# Searching among crystals of space group Cmcm that contain oxygen for a target band gap

The task is to find, among 11 crystals of space group Cmcm that contain oxygen, a crystal with a band gap of 3.28 eV, within 0.20 eV. Candidates are calculated one after another with HSE06 in VASP. The crystal structures had been relaxed with r2SCAN before these calculations. The candidates and their known mean atomic mass are as follows.

```
candidate,mean atomic mass (u)
BaCuO2,58.2
WO3,58.0
VInO4,38.3
Ca4BiAsO,65.7
ScVO4,26.6
SrPtS2O,72.6
BaSr2O3,60.1
CdSO4,34.7
BaTe2O6,54.3
SrNiS2O,45.3
TaVO5,44.6
```

Among crystals of space group Cmcm that contain oxygen, a higher mean atomic mass has mostly been found together with a smaller band gap in earlier results. The search makes use of this.

1. Starting with WO3, the band gap is found to be 2.39 eV.
2. Since the value lies below the target, BaTe2O6 follows, with its lower mean atomic mass of 54.3 u. It yields 3.21 eV.

With this value the target of 3.28 eV is met within the tolerance, and this crystal is taken as the one sought.